Screening point defects in crystals that contain magnesium for a given maximum gap near the Fermi level

This entry searches 9 point defects in crystals that contain magnesium for one with a maximum gap near the Fermi level of 1.5 eV, within 0.2 eV. Candidates are calculated one by one with HSE06 in VASP 6.6.1. The table below gives the distance to the site's neighbours of every candidate. These values come from earlier calculations.

| candidate | crystal structure | defect | mean distance to neighbours (Å) |
|---|---|---|---|
| Mg8SiGe3 | Pm-3m | P-doped, cell of 24 atoms | 2.7746 |
| MgTe | R3m | S-doped, cell of 24 atoms | 2.5216 |
| MgAl2O4 | spinel | 12.5% Se | 2.3408 |
| MgZnO2 | I-42d | 25% Li, +0.75% biaxial strain in the (001) plane | 2.0065 |
| BaMgF4 | Cmc2_1 | 12.5% Cl | 2.4503 |
| MgGeO3 | R-3 | 16.7% S | 2.5179 |
| Mg2PN3 | Cmc2_1 | 25% As | 1.7792 |
| MgO | rock salt | Be-doped, cell of 54 atoms | 2.1088 |
| Mg2AlAgS4 | I-42m | Fe-doped, cell of 64 atoms | 2.3881 |

For point defects in crystals that contain magnesium, earlier results indicate that the maximum gap near the Fermi level is mostly smaller where the distance to the site's neighbours is larger. The search uses this to decide which candidate to try.

The first candidate is Be-doped MgO. Its maximum gap near the Fermi level is 6.4 eV.

The result is above the target. S-doped MgTe has a larger distance to the site's neighbours (2.5216 Å) and is tried next. It gives 3.1 eV.

The last two results, joined by a straight line, point to a distance to the site's neighbours of about 2.7217 Å. P-doped Mg8SiGe3, at 2.7746 Å, is the closest left. It gives 0.3 eV.

The search ended without a match after three runs. The results so far and the search rule place the wanted distance to the site's neighbours between 2.5216 Å and 2.7746 Å. None of the untried candidates falls in that range. The closest result was that of P-doped Mg8SiGe3, with 0.3 eV.